We ask at which strain along [001] under uniaxial stress the transverse strain of Al3SbAs2 (I-4m2) reaches 0.5 %, within 0.1 %, and answer this with r2SCAN calculations in the unnamed code. Calculations are available only at the following settings: -1.5, -0.75, +0.75 and +1.5 %.

Starting at +0.75 %, the result is -0.2 %.

The current value is too low, and the physics offers a clear guide here: a crystal that is stretched in one direction usually shrinks across it. Following this, the search turns to -1.5 %, where the value is 0.5 %. That result is close enough to the target, so no further runs are needed. In total the search took two runs.